The aim is to find the strain along [0001] under uniaxial stress at which Li8PbO6 (R-3) has a minimum direct gap of 2.693 eV, to within 0.005 eV. Each trial setting is calculated with PBEsol using VASP 6.6.1. Runs are available at -1.6, -0.8, 0, +0.8 and +1.6 % and at no other settings.

A first calculation at 0 % returns 2.680 eV. Since the result is below the target and one run gives no direction, we add a run at −0.8 %, which yields 2.695 eV. The result is close enough to the target of 2.693 eV, and no further runs are needed.